The lattice parameter a of Nb2Si3C5 (Imm2) as a function of share of C replaced by B: locating a target value

We look for the share of C replaced by B that brings the lattice parameter a of Nb2Si3C5 (Imm2) to 3.1793 Å, allowing a tolerance of 0.0010 Å. The calculations use PET-MAD-S 1.6 in UPET. Calculations are available only at 0, 4, 10 and 20 %, so the answer has to be one of these settings.

We begin at 20 % and obtain 3.2043 Å. Too high at the outermost setting: the remaining candidates all lie on one side. Moving to 4 %, we obtain 3.1867 Å. We are closer but not there yet. Going further, to 0 %, yields 3.1787 Å. This meets the target: at 0 % the result is 3.1787 Å, after three runs in all. For the record, interpolating between the runs gives about 0.30 % as the setting for exactly 3.1793 Å.